This memo reports a search for the biaxial strain in the (010) plane at which TiSiO4 (P2) has a minimum direct gap of 3.646 eV, to within 0.010 eV. All runs use LDA in CP2K 2026.2. All geometries come from an earlier relaxation with PBE. Only the following settings can be checked: 0, +1, +2 and +3 %.

Run 1 was made at 0 % and gave 3.729 eV.

Run one was made at the end of the range and returned too high a value. That leaves settings on one side only. +1 % comes next and gives 3.648 eV.

Since this is within tolerance, the search ends after two runs.